The aim is to find the biaxial strain in the (0001) plane at which YSc2In2N5 (R3m) has a volume per atom of 12.91 Å³, within 0.02 Å³. The runs use PET-OMat-S in UPET. Calculations are available only at 0, +0.8, +1.6 and +2.4 %.

The first run, at 0 %, gives 12.75 Å³. The result so far was too low. Since stretching a crystal usually gives it more volume, the next run used +1.6 %. It gave 13.06 Å³.

A straight line through the last two runs reaches the target at about +0.83 %. The nearest available setting is +0.8 %. It gives 12.91 Å³. The result lies within the tolerance. No further runs were needed.